For VWCN (R3m), which strain along [0001] under uniaxial stress brings the uniaxial stress to -6.2 GPa, within 0.8 GPa? Each trial is a PBEsol calculation in SIESTA. The available settings are -2, -1, +1 and +2 %. There are no runs at any other setting.

The first calculation, at +2 %, yields 6.7 GPa.

Current value: too high. The physics says that more stretching needs more tensile stress, so the next setting is -1 %, and it yields -3.7 GPa.

A linear estimate from the last two runs gives about -1.7 %. The closest available setting is -2 %, and it gives -7.7 GPa.

So the target of -6.2 GPa is bracketed by the neighbours -2 % and -1 %, yet both fall outside the tolerance. That ends the search with no setting found. -2 % is closest, giving -7.7 GPa. On a straight line between the two, the target would sit at about -1.6 %.